At which strain along [110] under uniaxial stress does the minimum direct gap of WO3 (ReO3 type) reach 2.04 eV, within 0.01 eV? We answer this with G0W0@PBE calculations in ABINIT. Before these calculations, all structures were relaxed with a different method, PBE. Calculations can be done at -3, -2, -1 and 0 % only, which sets the resolution of the answer.

The search begins at 0 %, which gives 2.16 eV. Run one was made at the edge of the available settings. Its value was too high, which leaves settings on one side only. Setting -2 % comes next and gives 2.03 eV. That meets the target of 2.04 eV within the tolerance. The search ends after two runs. By interpolation, the setting for exactly 2.04 eV lies near -1.85 %.